**Finding the pressure that gives BaS (rock salt) its wanted Grüneisen parameter**

The aim is to find the pressure at which BaS (rock salt) attains a Grüneisen parameter of 1.34, to within 0.01. Calculations with PBEsol in Quantum ESPRESSO provide the answer. Only the settings 0, 0.5, 1 and 1.5 GPa enter the calculations, so the answer must come from among them.

We begin at 0 GPa and obtain 1.46. With the first run at the edge of the range and its value too high, every remaining candidate lies on one side. The search turns to 1 GPa and obtains 1.38. A linear estimate places the target at about 1.50 GPa. Taking the nearest available setting, 1.5 GPa, we obtain 1.35. With this result inside the tolerance, the search concludes.